At which pressure does the density of MoSi7C8 (R3m) come to 3.77 g/cm³, within 0.01 g/cm³? This is found out here by a series of calculations with PBE, carried out in VASP. It should be kept in mind that runs are possible at 0, 2, 4 and 6 GPa and at no other settings.

A value of 3.73 g/cm³ is found in the first run, which is made at 0 GPa. So far the result is too low. It is known that pressure raises the density. Accordingly, 4 GPa is tried next, and 3.80 g/cm³ is obtained. A linear estimate from the last two runs puts the target at about 2.3 GPa. Since the nearest setting that can be used is 2 GPa, the next run is made there. It gives 3.77 g/cm³. The target is therefore met within the tolerance, and the search ends here after three runs.

In the following table, the runs are shown in the sequence in which they were made.

```
pressure (GPa)	density (g/cm³)
0	3.73
4	3.80
2	3.77
```